This study searches for the biaxial strain in the (111) plane that brings the minimum direct gap of AlN (rock salt) to 5.86 eV, to within 0.06 eV, using PBE calculations in Quantum ESPRESSO. The crystal structures used here had been relaxed beforehand with PBEsol. Only the settings -2, -1, 0, +1 and +2 % were available for the runs.

The first run, at 0 %, gives 5.68 eV. To learn which way the value moves, a second run is made at -1 %, since the result so far is too low. This run gives 5.88 eV. That value is close enough to the target of 5.86 eV, and no further runs are needed.